For In3NiPd (P3m1), the aim is a density of 8.639 g/cm³, within 0.004 g/cm³. The question is what strain along [11-20] under uniaxial stress gets there, and MACE-MPA-0 calculations in MACE 0.3.16 answer it. Runs are possible at -0.75, 0, +0.75 and +1.5 %, and at no other settings.

To begin with, a calculation at 0 % yields 8.697 g/cm³. The result so far is too high, and physics points the way: stretching a crystal usually lowers its density. Moving accordingly to +1.5 % gives 8.641 g/cm³. That meets the target within the tolerance, so no further runs are needed.